The task: among 12 crystals that contain silicon, find one whose band gap is 2.06 eV, within 0.20 eV. We run PBE+D3(BJ) in CP2K for one crystal at a time. We did not relax the structures with the same method. That step was done with PBEsol.

Here is the mean atomic mass of each candidate. These values are already known.

| candidate | structure | mean atomic mass (u) |
|---|---|---|
| Si2SnSe8C | P3m1 | 68.2 |
| SnSiO4 | P2 | 35.1 |
| Si2GeN4 | Pm | 26.4 |
| SiGe5N8 | Pm | 35.9 |
| CaLiSiHO4 | P2_1 | 17.5 |
| Si2PbN4 | Pm | 45.6 |
| Ba3Al3SiGe2H3 | R3 | 55.8 |
| SnSiO4 | Cmmm | 35.1 |
| Si3Ge3C2 | Pmm2 | 40.8 |
| SiGeSn2O8 | P2/m | 38.8 |
| BaSi2 | P6/mmm | 64.5 |
| Si2GeN4 | Cc | 26.4 |

To choose, we use what earlier results show for crystals that contain silicon. Those with a higher mean atomic mass mostly have a smaller band gap.

1. We begin with Si2SnSe8C and get 0.00 eV.
2. The result is too low. We move to a lower mean atomic mass and take Si2PbN4 (45.6 u). It gives 1.00 eV.
3. A straight line through the last two results puts the target at a mean atomic mass of about 21.6 u. Of the crystals left, CaLiSiHO4 comes nearest, at 17.5 u. It gives 5.04 eV.
4. Draw a straight line through the last two results. It reaches the target near a mean atomic mass of 38.2 u. The closest remaining candidate is SiGeSn2O8 (38.8 u), and it gives 1.46 eV.
5. This is too low, so we go to a crystal with a lower mean atomic mass. That is SnSiO4 (P2), with 35.1 u. Its result is 2.20 eV.

So the search ends here, after five runs. This is the crystal we wanted.